We want the lattice parameter c of Mg4ZnO5 (C2/m) to be 7.455 Å, give or take 0.020 Å. The setting we change is the share of O replaced by F. Each run is a MACE-MPA-0 calculation in MACE 0.3.16. Pick from 0, 6.67, 10 and 20 %. Those are the only settings we can run.

At 20 %, the first run gives 7.829 Å.

The first run sat at one end of the settings, and the value was too high. There is nowhere to go but the other way. So the next run uses 6.67 %, which gives 7.465 Å.

The run at 6.67 % gives 7.465 Å, which meets the target. The search took two runs.